Worked exercise: searching crystals of four elements for a given mean nearest-neighbour distance

Exercise: search 8 crystals of four elements for a mean nearest-neighbour distance of 2.82 Å. The tolerance is 0.03 Å. We calculate one candidate at a time with optB88-vdW in CP2K. The mean atomic mass of each candidate is already known. It is listed below.

```
candidate,structure,mean atomic mass (u)
LuPbAsI2,P-6m2,142.2
Cs2PtH3F3,Fmm2,57.9
TaWCN,P3m1,97.7
ZnCdAsCl,P3m1,72.0
LaYCF,R3m,64.7
CsSnICl2,P4/mmm,89.9
Zr2PtSnS8,C2/m,62.7
Li2TaNbS6,R3,48.0
```

Among crystals of four elements, a higher mean atomic mass mostly goes with a larger mean nearest-neighbour distance. This is known from earlier results. It helps us choose the next candidate.

The first candidate is Li2TaNbS6. Its mean nearest-neighbour distance comes out as 2.37 Å. That value is too low. A higher mean atomic mass should help, so we try CsSnICl2 (89.9 u). The result is 3.12 Å. The linear estimate gives a mean atomic mass of 73.1 u. The best match left is ZnCdAsCl, at 72.0 u. The calculation gives 2.56 Å. The results so far, together with the rule that guided the search, place the wanted crystal at a mean atomic mass between 72.0 u and 89.9 u. None of the untried candidates has a mean atomic mass in that range. The closest result was that of ZnCdAsCl, at 2.56 Å. The search therefore ends here without a match.